At which pressure does the band gap of LiTa2AgO6 (Cmmm) reach 3.936 eV, within 0.010 eV? Calculations with GLLB-SC in GPAW answer this. A prior relaxation with PBE fixes the crystal structures used here. Each candidate setting must come from this list: 0, 2, 4 and 6 GPa.

The search opens at 0 GPa with a result of 4.019 eV. The search starts at an extreme setting, and the value there is too high. That leaves only one direction to go. Setting 2 GPa comes next and yields 3.934 eV.

That meets the target of 3.936 eV within the tolerance, so no further runs are needed. Exactly 3.936 eV would come, by interpolation between the runs, at about 1.95 GPa.